# Finding the strain along [110] under uniaxial stress at which Pt (fcc) reaches a target product of resistivity and mean free path

At which strain along [110] under uniaxial stress the product of resistivity and mean free path of Pt (fcc) comes to 3.50 ×10⁻¹⁶ Ω m², within 0.01 ×10⁻¹⁶ Ω m², is settled here by calculations with PBEsol in ABINIT 10.8.3. Within this work, runs are possible at -2.4, -1.6, -0.8 and 0 % and at no other settings.

The first run, at 0 %, gives 3.41 ×10⁻¹⁶ Ω m².

Because the opening run already used the outermost setting and came out too low, the search could move in one direction only. The next run used −0.8 %, with the result 3.44 ×10⁻¹⁶ Ω m².

According to a linear estimate from the last two runs, the target lies near −2.40 %. The closest available setting, −2.4 %, gives 3.49 ×10⁻¹⁶ Ω m².

With this value inside the tolerance, the search is complete after three runs.